We look for a crystal among 14 films that contain gallium whose band gap is 1.5 eV, within 0.1 eV. The band gap is calculated with PBE, using the unnamed code, for one candidate after the other. We start from the mean nearest-neighbour distance of each candidate, which earlier calculations have already provided:

```
candidate           crystal structure                     film  mean nearest-neighbour distance (Å)
AlGa2P3(010)                     Imm2                    5.8 Å                               2.3593
AgGaS2(110)                     I-42d                    6.1 Å                               2.3059
Ga2Fe3Co5(110)                      –  10 Å, Ga at the surface                               2.4155
GaSb(110)                           –   9 Å, Sb at the surface                               2.6542
Ga2SbAs(110)                        –   9 Å, As at the surface                               2.5461
GaAlAs2(100)                   Pmn2_1                   12.2 Å                               2.4658
AlGa4InN6(010)                     Cm                   14.7 Å                               1.9318
Al2GaPtRu2(100)                  Cmmm                   10.6 Å                               2.5907
Al2Ga2AsP3(010)                    Cm                    7.9 Å                               2.3666
Al2GaIn2P5(11-20)                 R3m                    8.0 Å                               2.3947
GaAlSb2(11-20)                    R3m                   13.2 Å                               2.6800
Al2Ga2InSb5(11-20)                R3m                    6.7 Å                               2.7029
Ga2BiSb(11-20)                    R3m                    4.5 Å                               2.6818
Zr3Hf2Ga(11-20)                     –  10 Å, Ga at the surface                               2.9709
```

In earlier results for films that contain gallium, the mean nearest-neighbour distance and the band gap mostly move in opposite directions, so a larger mean nearest-neighbour distance points to a smaller band gap. This guides the choice. First, we calculate AlGa2P3(010). The result is 0.5 eV. Too low. The next choice is AlGa4InN6(010), with a smaller mean nearest-neighbour distance of 1.9318 Å, and it yields 1.6 eV. This crystal is the one we were looking for, so the search ends after two runs.